The question here is at which pressure the lattice parameter c of MgF2 (rutile) reaches 3.03 Å, to within 0.01 Å. We answer it with PBEsol+D3(BJ) calculations in GPAW. Runs were not possible at arbitrary settings. We could use 0, 2.5, 5 and 10 GPa and no others.

At 0 GPa, the starting point, the calculation yields 3.05 Å. The result so far is too high. Since pressure usually shortens the lattice parameters, the next setting should lie on the side that corrects this, so we ran 2.5 GPa, which gave 3.03 Å. That is close enough to the target of 3.03 Å, and no further runs were needed. In total the search took two runs.